We search 13 crystals of space group Pm for a shear modulus of 89.9 GPa within 3.0 GPa. The shear modulus of each candidate is calculated separately with PET-MAD-S 1.6 in UPET 0.3.1.

Previous calculations give the volume per atom of all candidates. They are shown in the following table.

| candidate | volume per atom (Å³) |
|---|---|
| Cu6MoSnS8 | 18.8 |
| Al6Sb3As2P | 25.6 |
| GaIn5Sb3P3 | 29.1 |
| Si5Ge6Sn | 22.5 |
| TaW2Mo3 | 16.2 |
| Y2Br3Cl3 | 28.9 |
| Si11Sn5 | 24.3 |
| Ti2V2Si3Ge | 14.2 |
| Al3GaSb2As2 | 26.0 |
| Zn8Cd2TeSeS8 | 21.8 |
| Ti2IrMoSi4 | 14.3 |
| Zr5Hf3Si8 | 17.4 |
| Ga2Au2SeS3 | 19.2 |

Earlier results for crystals of space group Pm show that those with a larger volume per atom mostly have a lower shear modulus. This guides the choice among the candidates.

Candidate 1 is Ti2IrMoSi4. Its shear modulus is 64.1 GPa. This result is too low, so the next candidate should have a smaller volume per atom. It is Ti2V2Si3Ge, with a volume per atom of 14.2 Å³, and gives 87.5 GPa. This crystal meets the target within the tolerance. The search is complete.